**Choosing the strain along [1-100] under uniaxial stress for a target uniaxial stress in AlNi (R-3m)**

The task is to find the strain along [1-100] under uniaxial stress at which the uniaxial stress of AlNi (R-3m) reaches 1.04 GPa, within 0.20 GPa. We answer this with MACE-MPA-0 calculations in MACE 0.3.16. Calculations are limited to this set: -1.6, -0.8, +0.8 and +1.6 %.

Our starting point is −0.8 %, with a result of −0.99 GPa. It helps to remember that more stretching needs more tensile stress. Our value is too low, so +0.8 % is the next setting on the right side, and it gives 1.06 GPa. That falls within the tolerance, so the search is finished.